The target is a volume per atom of 28.26 Å³ for Sn2Pb2Se3S (I4/mmm), with a tolerance of 0.06 Å³. The setting varied is the pressure. Each run uses PET-OMat-S in UPET. Only the settings 0, 0.5, 1, 1.5 and 2 GPa were available for the runs.

We begin at 0.5 GPa. The result is 27.99 Å³.

The value obtained so far is too low. Since pressure lowers the volume per atom, the search moves to 0 GPa. This run gives 28.28 Å³. This value meets the target of 28.26 Å³ within the tolerance. The search is complete.